Finding the thickness of a film with (11-20) faces at which YGa2 (P6/mmm) has a desired density of states near the Fermi level

This study addressed the thickness of a film with (11-20) faces required for a density of states near the Fermi level of 0.64 states/eV per atom in YGa2 (P6/mmm), within 0.01 states/eV per atom. The density of states near the Fermi level was calculated with PBE using VASP. Only the settings 6.3, 8.5, 10.6 and 12.7 Å were available for the calculations.

The first run, at 8.5 Å, gave 0.77 states/eV per atom. With the value above the target and only one run available, the direction was unknown. A second run at 12.7 Å gave 0.64 states/eV per atom. This met the target of 0.64 states/eV per atom within the tolerance, completing the search after two runs.